Among 12 crystals that contain oxygen, I looked for one with an effective electron mass of 1.357 mₑ to within 0.070 mₑ. The calculations were done with mBJ in VASP, one candidate at a time. Before these calculations, the structures had been relaxed with r2SCAN.

Here is the band gap of each candidate, as known from earlier calculations:

| candidate | band gap (eV) |
|---|---|
| Mg2ZnO3 (P3m1) | 3.79 |
| K2GePbO4 (C2) | 4.15 |
| ScNbO4 (Cmmm) | 2.95 |
| Si2SnCO8 (Imm2) | 4.02 |
| BaZr2PbO6 (Cm) | 4.30 |
| ZrHfO4 (Pc) | 5.00 |
| Sc2Ti2O7 (Fd-3m) | 3.50 |
| GeS2O6 (P2_1/c) | 5.19 |
| YScTaNbO8 (P2) | 4.46 |
| MgZn2CdO4 (C2) | 2.65 |
| Mg2TiSiO6 (Cm) | 4.41 |
| BaHfAl2O6 (P4/mmm) | 3.35 |

Earlier results for crystals that contain oxygen show that those with a larger band gap mostly have a larger effective electron mass, so I used that to guide the choice. The first candidate was Sc2Ti2O7, with an effective electron mass of 1.242 mₑ. That is too low, so the next candidate has a larger band gap: Mg2ZnO3, with 3.79 eV. It gave 0.452 mₑ. Here the rule of thumb failed: Mg2ZnO3 moved the result away from the target. Other things besides the band gap play a part, and the search went on. Since the result is below the target, I moved to a larger band gap and took YScTaNbO8 (4.46 eV), which gave 2.696 mₑ. The linear estimate from the last two results is a band gap of about 4.06 eV. The remaining candidate nearest to that is Si2SnCO8, at 4.02 eV, and it gave 0.415 mₑ. A linear estimate from the last two results points to a band gap of about 4.20 eV. I took K2GePbO4, the nearest of those left with 4.15 eV, and got 1.404 mₑ. That matches the target of 1.357 mₑ within the tolerance, so this is the crystal I was looking for. It took five runs to find it.